### The volume per atom across crystals that contain strontium and how to locate a target value

We have 8 crystals that contain strontium and want one with a volume per atom of 26.853 Å³, give or take 0.600 Å³. The volume per atom is calculated with r2SCAN+rVV10, using the unnamed plane-wave code, for one crystal at a time.

We do know one thing in advance: the mean atomic mass of each candidate, listed below.

```
candidate                  mean atomic mass (u)
SrCaCd4Sb4 (C2/m)                        106.44
Sr4MnCuO6 (C2/m)                          47.08
Sr2NbPbO6 (P4/mmm)                        57.13
SrTiO3 (cubic perovskite)                 36.70
SrLaFe2O5 (P4/mmm)                        46.47
Sr2ZrGeO6 (Amm2)                          43.51
SrMgNb2Pb2O9 (P-3m1)                      57.08
Sr2TiO4 (I4/mmm)                          41.01
```

Among crystals that contain strontium, a higher mean atomic mass has mostly gone with a larger volume per atom in earlier results. This tells us where to look first.

Our first calculation is for Sr4MnCuO6, with a result of 14.431 Å³. Too low. We therefore choose SrCaCd4Sb4, with a higher mean atomic mass of 106.44 u, and obtain 29.347 Å³. Too high. We therefore choose Sr2NbPbO6, with a lower mean atomic mass of 57.13 u, and obtain 14.599 Å³. After three runs, the search ends without a match. The results so far, together with the rule that guided the search, place the wanted crystal at a mean atomic mass between 57.13 u and 106.44 u, but none of the untried candidates falls in that range. The closest result was that of SrCaCd4Sb4, at 29.347 Å³.